# Target density for Ga2AsN (P3m1): scan of biaxial strain in the (10-10) plane

Which biaxial strain in the (10-10) plane gives Ga2AsN (P3m1) a density of 5.57 g/cm³ within 0.01 g/cm³? Runs with PBE+D3 in CP2K answer this. Calculations can be run at -0.5, 0, +0.5 and +1 % and at no other settings.

The first run, at 0 %, gives 5.54 g/cm³. -0.5 % comes next, because the value is too low and stretching a crystal usually lowers its density. It yields 5.57 g/cm³. The search is complete after two runs, as this result lies within tolerance.